The minimum direct gap of Cs2Tl2I3Cl3 (R3m) should come to 0.76 eV, within 0.01 eV. I searched for the biaxial strain in the (0001) plane that does this, using LDA in CP2K 2026.2. The structures were relaxed first, with PBEsol. These calculations used them as they were. Keep in mind that the settings are limited to -1, -0.5, 0, +0.5 and +1 %.

I started at 0 %. That gave 0.83 eV. The value was too high. With one point I didn't know the direction, so I tried +0.5 %. That gave 0.88 eV. A linear estimate from the last two runs puts the target near -0.70 %. I used -0.5 %, the closest setting available. The result was 0.79 eV. A straight line through the two latest results hits the target near -0.83 %. The nearest setting is -1 %, and there the result was 0.74 eV. Neither -1 % nor -0.5 % is within the tolerance, though 0.76 eV lies between their results. They are neighbours, so nothing is left to try. The nearer one is -1 %, at 0.74 eV. A linear estimate gives about -0.80 %.